### Search among films that contain indium for a target surface energy

This memo sets out a search among 11 films that contain indium for a surface energy of 0.53 J/m² within 0.06 J/m², calculating one candidate at a time with r2SCAN in the unnamed plane-wave code. The table below lists the mean nearest-neighbour distance of every candidate, as obtained in earlier calculations.

```
candidate	crystal structure	film	mean nearest-neighbour distance (Å)
GaIn4Sb3As2(010)	Cm	6.7 Å	2.6498
In5P3N2(11-20)	R3m	3.9 Å	2.2363
Ga2In3As3P2(11-20)	R3m	6.2 Å	2.4685
Ca2InN(001)	Cmcm	7.5 Å	2.4949
AlInP2(010)	Pmc2_1	13.8 Å	2.4145
InSn(110)	P4/mmm	7.0 Å	3.1108
Sc2InN3(10-10)	P-3m1	11.1 Å	2.1257
In3AsP2(010)	Imm2	18.9 Å	2.5590
AlIn4Sb5(010)	Cm	9.1 Å	2.7619
AlInCu2O4(11-20)	P-3m1	6.2 Å	1.8494
Sc3GaIn2N6(100)	C2/m	9.7 Å	2.0884
```

Earlier results for films that contain indium show that those with a larger mean nearest-neighbour distance mostly have a lower surface energy. This guides the choice of candidates.

The first calculation, for Ca2InN(001), yields 0.71 J/m². The value exceeds the target. We therefore moved to GaIn4Sb3As2(010), whose mean nearest-neighbour distance is larger at 2.6498 Å, and obtained 0.49 J/m². This is the crystal sought, and the search ends after two runs.